# Search among single layers for a given effective electron mass

Out of 9 single layers, I want one whose effective electron mass comes to 0.68 mₑ within 0.02 mₑ. The calculations use PBE in CP2K, and I do them for one candidate at a time. The crystal structures were relaxed beforehand with PBEsol.

The candidates and their band gaps, taken from earlier calculations, are listed below.

| candidate | band gap (eV) |
|---|---|
| GaSbSe2S | 0.6 |
| Sb4Se5S | 0.5 |
| Ga3Sb3TeSe6S2 | 0.4 |
| AsCl3 | 3.0 |
| BiCl3 | 3.4 |
| SbCl3 | 2.8 |
| InCl3 | 4.0 |
| As4Se5S | 0.7 |
| Bi4Se5S | 0.9 |

My choice follows a trend from earlier results for single layers: a larger band gap mostly means a larger effective electron mass.

1. The first candidate is InCl3, with an effective electron mass of 0.77 mₑ.
2. That is too high, so the next candidate should have a smaller band gap. I chose BiCl3, whose band gap is 3.4 eV. It gives 0.74 mₑ.
3. Above the target, so next comes AsCl3, whose band gap is smaller at 3.0 eV. It gives 0.68 mₑ.

This is the crystal I was looking for, so the search ends here.